Search over biaxial strain in the (11-20) plane for a target mean nearest-neighbour distance in SiGe4Sn (P3m1)

The objective was a mean nearest-neighbour distance of 2.481 Å (tolerance 0.002 Å) for SiGe4Sn (P3m1), adjusted through the biaxial strain in the (11-20) plane. Runs were done in VASP with PBE. The calculations could be set up at -2.25, -1.5, -0.75 and 0 % and at no other settings.

Run one was done at -2.25 % and gave 2.458 Å. It was known that stretching a crystal usually moves its atoms apart. As the current value was too low, the search moved to -0.75 %, which gave 2.481 Å. The run at -0.75 % gave 2.481 Å, which met the target of 2.481 Å. In total, two runs were needed.